Using PBEsol in VASP, we look for the biaxial strain in the (100) plane that gives Ag3Pd3Sn2 (Pmm2) a mean nearest-neighbour distance of 2.7743 Å, within 0.0040 Å. We are restricted to the settings -2.4, -1.6, -0.8 and 0 %, since these are the only ones for which calculations can be run.

Starting at 0 %, we find 2.8079 Å. It helps here to recall that stretching a crystal usually moves its atoms apart. The value obtained so far is too high, so the next run uses -1.6 %, on the side this indicates, and yields 2.7808 Å. Continuing in the same direction to -2.4 %, since the last step fell short, we find 2.7630 Å. Neither -2.4 % nor -1.6 % gives a result within the tolerance, although the target of 2.7743 Å lies between them and they are neighbours among the available settings. Of the two, -1.6 % is closer, at 2.7808 Å. Drawing a straight line between the two results, one reaches the target at about -1.89 %.

The following table summarizes the runs just described, listed in the order in which they were made.

| strain (%) | mean nearest-neighbour distance (Å) |
|---|---|
| 0 | 2.8079 |
| -1.6 | 2.7808 |
| -2.4 | 2.7630 |